## Which of the crystals that contain tin has the wanted band gap

I looked for a crystal among 8 crystals that contain tin whose band gap is 2.113 eV, allowing 0.200 eV either way, using r2SCAN0 in VASP on one candidate at a time. The geometries come from an earlier relaxation with PBEsol. The candidates and their mean atomic masses, which are already known:

```
candidate,mean atomic mass (u)
Na2ZnSnO4 (C2/m),36.76
SnPbO3 (cubic perovskite),74.78
Cs2SnCl6 (Fm-3m),66.36
SnSiO4 (F-43m),35.13
MgCdSn2O6 (R3),47.01
Mg2SiSnO6 (R3),29.14
Cs2SnI6 (Fm-3m),127.33
Cs2SnBr6 (Fm-3m),95.99
```

Earlier results for crystals that contain tin show that those with a higher mean atomic mass mostly have a smaller band gap. I use this to guide the choice.

Starting with Cs2SnCl6, I obtain a band gap of 5.081 eV. That is too high, so I take a crystal with a higher mean atomic mass: Cs2SnI6, with 127.33 u. It gives 1.592 eV. The value falls short, so the next candidate is Cs2SnBr6, with the lower mean atomic mass of 95.99 u. I get 3.380 eV. I made three runs in total and stop here. The mean atomic mass of the wanted crystal should lie between 95.99 u and 127.33 u, according to the results and the guiding rule, yet no candidate left to try falls between those values. The closest I came was 1.592 eV, for Cs2SnI6.